### Which of the crystals that contain chlorine has the wanted Fermi velocity

We look for a crystal with a Fermi velocity of 1.132 ×10⁵ m/s, allowing 0.200 ×10⁵ m/s, among 9 crystals that contain chlorine. One candidate at a time is calculated with LDA in GPAW 26.7.0. All structures were first relaxed with PBEsol. Only then were the listed properties calculated, with a different method.

Before the search begins, the mean atomic mass is already available for every candidate, as shown below.

```
candidate  structure  mean atomic mass (u)
NiAgSbCl         R3m                    81
Sn2NCl         P-4m2                    72
Pb2NCl         P-4m2                   116
CdSnSbCl        Amm2                    97
GeSnSbCl        Amm2                    87
NiAgPCl          R3m                    58
SnPbSbCl        Amm2                   121
Ni2NCl         P-4m2                    42
KTiPCl           R3m                    38
```

For crystals that contain chlorine, previous results suggest a simple guide: where the mean atomic mass is higher, the Fermi velocity is mostly higher as well. The candidates are picked with this in mind. The first calculation, for NiAgSbCl, gives a Fermi velocity of 3.422 ×10⁵ m/s. That is too high, so the next candidate has a lower mean atomic mass: NiAgPCl, with 58 u. It gives 2.381 ×10⁵ m/s. The value is too high. A lower mean atomic mass should help, so Ni2NCl (42 u) is next. Its result is 1.462 ×10⁵ m/s. Because this is too high, we try KTiPCl, which has a lower mean atomic mass (38 u), and obtain 1.000 ×10⁵ m/s. This crystal is the one that was looked for, so the search ends here.